**Crystals with the spinel structure screened for a target volume per atom**

The question addressed here is which of 13 crystals with the spinel structure reaches a volume per atom of 27.5 Å³, with a tolerance of 0.6 Å³. It is answered by calculating the volume per atom with LDA in VASP 6.6.1, candidate by candidate. For all candidates, the mean atomic mass is available in advance, as shown below.

| candidate | mean atomic mass (u) |
|---|---|
| CdCu2O4 | 43 |
| ZnCr2Se4 | 69 |
| MgGa2O4 | 33 |
| Y2CdS4 | 60 |
| Co2NiS4 | 44 |
| Y2CdSe4 | 87 |
| ZnIn2O4 | 51 |
| MgMn2S4 | 37 |
| MgMn2O4 | 28 |
| PdRh2O4 | 54 |
| Mg2VO4 | 23 |
| MgMn2Se4 | 64 |
| ZnIn2S4 | 60 |

Among crystals with the spinel structure, earlier results indicate that a higher mean atomic mass mostly goes with a larger volume per atom. The choice of candidates follows this trend. The search begins with ZnIn2S4, for which the calculated volume per atom is 20.6 Å³. With the value too low, Y2CdSe4 is chosen next for its higher mean atomic mass of 87 u. The calculation returns 27.2 Å³. This lies within the tolerance around the target of 27.5 Å³, so this crystal is the one sought. The search required two runs.